We search 11 crystals of two elements for one with a transverse speed of sound of 1.94 km/s to within 0.10 km/s, computing each candidate in turn with RPBE in SIESTA. Previous calculations provide the following values of volume per atom for the candidates:

```
candidate	volume per atom (Å³)
SiO2 (rutile)	8.2
WO3 (ReO3 type)	14.2
NiSi2 (fluorite)	13.8
HfN (wurtzite)	15.1
GaAs (Pa-3)	23.3
ZrTa (Cmmm)	20.6
MgPb3 (P-6m2)	31.6
ScAg (CsCl type)	20.9
SiO2 (P3_221)	13.1
WC (zinc blende)	13.2
FeCo (CsCl type)	11.9
```

Among crystals of two elements, previous calculations indicate that those with a larger volume per atom tend to have a lower transverse speed of sound. The search uses this trend. Starting with SiO2 (P3_221), we obtain a transverse speed of sound of 4.08 km/s. Too high: the next candidate needs a larger volume per atom. GaAs, at 23.3 Å³, yields 2.72 km/s. A linear estimate from the last two results places the target near a volume per atom of 29.2 Å³. The closest remaining candidate, MgPb3 at 31.6 Å³, yields 0.90 km/s. Outcome of the search: no match. The guiding rule and the data so far call for a volume per atom between 23.3 Å³ and 31.6 Å³. No untried candidate lies in this window. Across three runs, the closest value, 2.72 km/s, was obtained for GaAs.